### Identifying a crystal with a prescribed cohesive energy among crystals that contain phosphorus

We searched among 12 crystals that contain phosphorus for one with a cohesive energy of 3.9 eV/atom, within 0.1 eV/atom, calculating the cohesive energy with PBEsol in VASP 6.6.1 for one candidate at a time. The crystal structures used in these calculations had been relaxed beforehand with HSE06.

For all candidates, the mean atomic mass is available in advance and is summarized below.

```
candidate          mean atomic mass (u)
ZnSiP2 (P-4m2)                    38.85
Ga2SbP (P-4m2)                    73.05
BP (wurtzite)                     20.89
GaP (zinc blende)                 50.35
B2AsP (Cm)                        31.88
Cu3P (ReO3 type)                  55.40
Na3P (ReO3 type)                  24.99
B4AsP3 (Cm)                       26.39
AlB2SbP2 (P3m1)                   38.72
ZnInPTe (R3m)                     84.69
PNO (I2_12_12_1)                  20.33
ZnGeP2 (P-4m2)                    49.99
```

The choice of candidates was guided by earlier results for crystals that contain phosphorus, in which a higher mean atomic mass mostly goes together with a lower cohesive energy.

The initial calculation, for B4AsP3, gives 5.5 eV/atom.

The value exceeds the target, and we therefore selected Cu3P, whose mean atomic mass of 55.40 u is higher. Its calculation gives 3.7 eV/atom.

Going by a linear estimate through the last two results, the target lies at a mean atomic mass near 52.18 u. Among the remaining crystals, GaP is closest with 50.35 u, and it gives 3.9 eV/atom.

With agreement within the tolerance, this crystal is the one sought, found after three runs.